A target elastic constant C44 among crystals of four elements

Among 13 crystals of four elements, one with an elastic constant C44 of 15.5 GPa is sought, within 3.0 GPa. The candidates are calculated one by one with PET-MAD-S 1.6 in UPET. The table below lists the volume per atom of each candidate. These values come from earlier calculations.

```
candidate             volume per atom (Å³)
Mg4TeSe2S (P3m1)                    27.085
MgZn2Cd3S6 (P3m1)                   22.928
Y4AlGa3N8 (P-4)                     13.991
TiTa2Nb2Ru5 (P4/mmm)                15.608
Cs2RbBiH6 (Fm-3m)                   23.177
AlGaSbP (R3m)                       24.483
Hf2WMoN4 (P-6m2)                    10.610
Ti4PdPt3Si4 (P-43m)                 16.747
Ga4InSb3As2 (R3m)                   27.629
GaIn4Sb2As3 (R3m)                   29.861
Ca3Ag3BiP2 (P-6)                    21.988
BeCdTeSe (P3m1)                     25.691
Ge4Sn2Pb3C (R3m)                    28.190
```

Candidates are chosen with one trend in mind. In earlier results for crystals of four elements, those with a larger volume per atom mostly show a lower elastic constant C44.

The search starts with AlGaSbP. The result is 28.0 GPa. The value exceeds the target. The search moves to a larger volume per atom. BeCdTeSe has 25.691 Å³ and gives 20.2 GPa. By a straight line through the last two results, the target lies near a volume per atom of 26.419 Å³. The next candidate is Mg4TeSe2S, with 27.085 Å³. It gives 15.0 GPa. The result is within the tolerance of the target. This crystal is the answer, found after three runs.